Here the aim is to adjust the biaxial strain in the (001) plane until the volume per atom of Ge3Sn5O8 (P4mm) comes within 0.020 Å³ of 16.412 Å³. Each run is a calculation with rev-vdW-DF2 in VASP. Only the settings -0.75, 0, +0.75 and +1.5 % are available for the calculations.

A first calculation is made at +0.75 %. The result is 16.701 Å³. The current value is too high. From physics we expect the following: stretching a crystal usually gives it more volume. Following this, we continue with −0.75 % and obtain 16.413 Å³. This lies within the tolerance, and we stop the search at this point.